## Search among crystals of space group Pnnm for a target longitudinal speed of sound

The search covers 10 crystals of space group Pnnm. Longitudinal speed of sound is calculated successively with r2SCAN in VASP 6.6.1 until a value within 0.2 km/s of 6.3 km/s is found. Earlier calculations give the following volume per atom for each candidate.

```
candidate	volume per atom (Å³)
FeTe2	21.1
FeP2	12.6
OsP2	14.8
RuAs2	16.9
RuBi2	24.1
FeS2	13.5
RuSb2	21.5
InSe	27.7
OsSe2	18.6
CaCl2	28.1
```

The choice of the next candidate follows a trend seen in earlier results for crystals of space group Pnnm: a larger volume per atom mostly comes with a lower longitudinal speed of sound.

Candidate 1: OsSe2, result 5.3 km/s. Since the value is below the target, OsP2 is chosen for its smaller volume per atom (14.8 Å³). Result: 6.9 km/s. A straight line through the last two results puts the target at a volume per atom of about 16.2 Å³. Of the candidates left, RuAs2 comes nearest, at 16.9 Å³, and it gives 6.3 km/s. The crystal sought has been found, after three runs.